### Pressure as a route to a target volume per atom in ZrTiSiGe (Pm)

For ZrTiSiGe (Pm), the aim is a volume per atom of 15.80 Å³, within 0.05 Å³, and the pressure needed for it is sought through calculations with LDA in GPAW. Runs could be performed at 0, 3, 6, 9 and 12 GPa and at no other settings.

To begin with, a run at 0 GPa gives 16.12 Å³.

The value so far was too high. Since pressure lowers the volume per atom, the next run moved to 3 GPa, which gave 15.81 Å³. That result is within the tolerance, and no further runs were needed.